### K2Te (antifluorite): finding the right biaxial strain in the (110) plane for a target mean nearest-neighbour distance

Here's the question. At what biaxial strain in the (110) plane does the mean nearest-neighbour distance of K2Te (antifluorite) reach 3.533 Å, within 0.001 Å? We answer it with MACE-MPA-0 calculations in MACE. We can't pick any setting we like. We can run at -1, -0.5, 0, +0.5 and +1 %, and only there.

At 0 %, the result is 3.561 Å. That's our starting point. Right now we are too high. Here is the physics: stretching a crystal usually moves its atoms apart. That points to -1 %. The result is 3.534 Å. This one is within the tolerance. So we are finished. It took two runs.